The biaxial strain in the (100) plane required for the volume per atom of MnFeNi3Pd3 (P-4m2) to reach 12.358 Å³, within a tolerance of 0.010 Å³, is located by a series of PBEsol runs in VASP. Only the settings -2.4, -1.6, -0.8 and 0 % were accessible to the calculations.

An initial run at 0 % yields 12.527 Å³. The value obtained so far was too high. Since stretching a crystal usually gives it more volume, the search was moved to -0.8 %, where 12.447 Å³ was obtained. A linear estimate from the last two runs places the target near -1.69 %, so the closest available setting, -1.6 %, is used next and yields 12.363 Å³. The result falls within the tolerance, and the search was terminated at this point.

The following table gives all runs described above, in the sequence in which they were carried out.

| strain (%) | volume per atom (Å³) |
|---|---|
| 0 | 12.527 |
| -0.8 | 12.447 |
| -1.6 | 12.363 |